### SiO2 (I-42d): finding the share of Si replaced by Li that gives a chosen lattice parameter c

Which share of Si replaced by Li puts the lattice parameter c of SiO2 (I-42d) at 7.37 Å, within 0.06 Å? Calculations with PBEsol in the unnamed plane-wave code settle it. Runs are only available at 0, 6.25, 12.5 and 25 %.

At 25 % the result is 8.50 Å. The value from the first run, at the edge of the available settings, is too high. That leaves one direction only, and 6.25 % gives 7.52 Å. Correct direction, too small a step. Next run at 0 %: 7.34 Å. Close enough to 7.37 Å, so that ends the search after three runs. Interpolated, the exact value 7.37 Å falls at about 1.04 %.